## Searching films with (11-20) faces for a wanted electron affinity

The question is which of 14 films with (11-20) faces has an electron affinity of 3.1 eV, within 0.1 eV. It is answered by calculating the electron affinity of the candidates one by one, with HSEsol in VASP. A different method, PBE, had been used to relax the crystal structures before these calculations were made. Before the search is started, the known values of band gap for the candidates are listed, taken from earlier calculations.

| candidate | crystal structure | film | band gap (eV) |
|---|---|---|---|
| LaCuO2(11-20) | – | 8 Å, La at the surface | 3.6 |
| Ge2SnTeSe2(11-20) | P3m1 | 4.1 Å | 1.5 |
| Cd2SeS(11-20) | P3m1 | 4.3 Å | 3.1 |
| HgCdSe2(11-20) | P3m1 | 8.8 Å | 1.8 |
| Sc2AlInN4(11-20) | P3m1 | 3.5 Å | 2.8 |
| MgCdSe2(11-20) | P3m1 | 8.6 Å | 2.9 |
| Al2PN(11-20) | P3m1 | 3.5 Å | 3.5 |
| Si2Ge(11-20) | P3m1 | 5.9 Å, H-capped | 2.1 |
| Lu2Sc2BiSb2P(11-20) | – | 9 Å, P at the surface | 0.6 |
| GeSn2Te2Se(11-20) | P3m1 | 4.3 Å | 1.4 |
| ZnCdTe2(11-20) | P3m1 | 9.0 Å | 2.5 |
| GeTe(11-20) | R3m | 6.3 Å | 1.0 |
| LaYCu2O4(11-20) | – | 8 Å, Y at the surface | 3.8 |
| Si5Ge(11-20) | P3m1 | 7.8 Å, H-capped | 1.8 |

Earlier results for films with (11-20) faces show that those with a larger band gap mostly have a smaller electron affinity. This is used to guide the choice of the next candidate.

1. A value of 1.8 eV is obtained for LaYCu2O4(11-20), the first candidate.
2. The result lies below the target. For this reason Si2Ge(11-20) is taken next, as its band gap is smaller (2.1 eV). A value of 3.1 eV is obtained.

Since the result is close enough to the target, 3.1 eV, this crystal is taken as the answer.